PBE calculations in CP2K, one candidate at a time, are used to find which of 12 crystals of space group I-4 has a band gap of 2.074 eV to within 0.100 eV. The candidates and their formation energies, as found in earlier calculations, are as follows.

```
candidate	formation energy (eV/atom)
Si4GeC5	-0.1346
Li2AlInS4	-1.1435
Ge5SnN8	0.1616
ZnGaInTe4	-0.3970
Li2AlInSe4	-0.9969
NaGe2BiP4	0.0191
SiCO4	-1.7194
SrZrTiPbO6	-2.7988
Al2GaInN4	-0.7815
AgGe2BiP4	0.1118
Ti5SiN8	-1.2410
Li2AlInTe4	-0.7635
```

The choice of candidates follows a trend seen earlier for crystals of space group I-4. Those with a higher formation energy mostly have a smaller band gap.

Starting with AgGe2BiP4: 0.000 eV. Below target. Next is Li2AlInTe4, with a lower formation energy of -0.7635 eV/atom: 1.724 eV. Drawing a straight line through the last two results gives about -0.9412 eV/atom for the formation energy. Of those left, Li2AlInSe4 (-0.9969 eV/atom) is nearest: 2.053 eV. This crystal meets the target within the tolerance. The search stops here.